Screening films that contain germanium for a specified electron affinity

With PBE in the unnamed plane-wave code, 13 films that contain germanium are calculated one at a time until an electron affinity within 0.070 eV of 3.928 eV is found. For each candidate, the band gap is already available from previous calculations, as follows.

```
candidate	crystal structure	film	band gap (eV)
GeSn2Te2Se(11-20)	P3m1	4.3 Å	0.943
K2Au2GeSe4(010)	Fddd	10.5 Å	1.451
BaLi2GeS4(100)	I-42m	16.7 Å	2.095
Ge3N4(0001)	P6_3/m	7.8 Å	0.702
MgGeO3(001)	C2/m	17.2 Å	1.432
Si5Ge(11-20)	P3m1	7.8 Å, H-capped	1.233
SiGe6C(11-20)	P3m1	3.9 Å	0.491
Sr3Ge2PbCl12(11-20)	–	8 Å, Ge at the surface	3.271
Si2Ge5C3(11-20)	R3m	6.9 Å	0.217
GeSn4C3(11-20)	P3m1	7.5 Å	0.340
SiGe4Sn(11-20)	P3m1	6.2 Å, H-capped	1.152
K6Au6Ge3Te4Se8(010)	–	10 Å, Te at the surface	1.305
GeC(10-10)	wurtzite	8.4 Å, H-capped	2.692
```

The choice is guided by earlier results for films that contain germanium: in most of them, a larger band gap is accompanied by a smaller electron affinity. Candidate 1: Ge3N4(0001). Result: 5.228 eV. This is too high, so a crystal with a larger band gap is taken next: BaLi2GeS4(100), with 2.095 eV. It gives 4.021 eV. Since the value lies above the target, GeC(10-10) is chosen for its larger band gap of 2.692 eV. Its result is 1.759 eV. After three runs, the search was stopped. The selection rule, applied to the data collected, places the required band gap between 2.095 eV and 2.692 eV. No untried candidate lies within these bounds. Nearest result: BaLi2GeS4(100), with 4.021 eV.